A density of 5.835 g/cm³, within 0.200 g/cm³, is sought among 11 crystals of three elements, calculating the candidates one by one with SevenNet-0 in SevenNet.

Already known for each candidate is the mean atomic mass, listed as follows.

```
candidate	structure	mean atomic mass (u)
PdPtSi2	Pmc2_1	89.42
Hf3VC4	Pm-3m	79.31
Ta2NiO6	P4_2/mnm	57.40
MoAsP	Cm	67.28
NiPd3Si8	Pm-3m	50.22
PdSeS	P2_13	72.48
La3ScIn4	I4mm	115.12
CrHO2	Pnma	21.25
TlCu2S2	I4/mmm	79.12
Ca2TeO5	C2/c	35.97
CaZn2Si2	Imm2	45.40
```

In crystals of three elements, as earlier results show, the density mostly rises with the mean atomic mass, being higher where the mean atomic mass is higher, and the choice follows this.

The search starts with Hf3VC4, which gives 11.175 g/cm³.

Since the result lies above the target, the next candidate should have a lower mean atomic mass. The choice is CrHO2 (21.25 u), giving 4.110 g/cm³.

A linear estimate from the last two results places the target near a mean atomic mass of 35.43 u. The closest remaining candidate is Ca2TeO5 (35.97 u), which gives 4.501 g/cm³.

Since the result is too low, NiPd3Si8 is taken next, with its higher mean atomic mass of 50.22 u. It gives 5.256 g/cm³.

The last two results, joined by a straight line, point to a mean atomic mass of about 61.15 u. Of the remaining crystals, Ta2NiO6, with 57.40 u, is closest and gives 8.178 g/cm³.

The results so far, together with the rule that guided the search, place the mean atomic mass of the wanted crystal between 50.22 u and 57.40 u, yet no untried candidate falls in that interval. The closest result, 5.256 g/cm³, belongs to NiPd3Si8, and the search ends here after five runs.